This section identifies which of 12 crystals that contain magnesium reaches a band gap of 3.5 eV to within 0.1 eV. Each candidate is calculated in turn with LDA in VASP 6.6.1. Prior to these calculations, the structures were relaxed with PBE.

The table below gives the known mean atomic mass for every candidate.

| candidate | structure | mean atomic mass (u) |
|---|---|---|
| Mg2Sn2As3 | R3m | 73 |
| MgRuP2 | R3m | 47 |
| Cs2Mg3SeN2 | P6/mmm | 56 |
| MgOsP2 | R3m | 69 |
| MgGeO3 | C2/m | 29 |
| Mg2AsI | R3m | 63 |
| MgGeO3 | C2/c | 29 |
| MgZnSe2 | P6_3mc | 62 |
| MgSiO3 | Pnma | 20 |
| MgZnO2 | P-4m2 | 30 |
| MgTiO3 | R-3 | 24 |
| BaMg4Si3 | P4/mmm | 40 |

Earlier results for crystals that contain magnesium show that those with a higher mean atomic mass mostly have a smaller band gap. This guides the choice of candidates.

As the first candidate, Mg2AsI has a band gap of 0.5 eV. Being below the target, the result calls for a lower mean atomic mass. The next candidate, MgZnO2 at 30 u, gives 1.8 eV. The value is too low. We therefore turn to MgSiO3, whose mean atomic mass is lower at 20 u, and obtain 5.4 eV. A straight line through the last two results puts the target at a mean atomic mass of about 25 u. Of the remaining candidates, MgTiO3 comes nearest (24 u), and it gives 3.5 eV. This crystal meets the target, and no further candidates are examined.